The question was what strain along [001] under uniaxial stress brings the volume per atom of V4CN3 (Pm-3m) to 8.339 Å³, give or take 0.010 Å³. I searched for the answer with PBEsol in VASP 6.6.1. I can't choose the setting freely. The runs can be done at -3.6, -2.4, -1.2 and 0 % and at no other values.

At −2.4 %, the first result was 8.388 Å³.

The last result was too high, and since stretching a crystal usually gives it more volume, −3.6 % was the sensible next setting. That run gave 8.332 Å³. That falls within the tolerance, so I did not need further runs. It took two runs in all.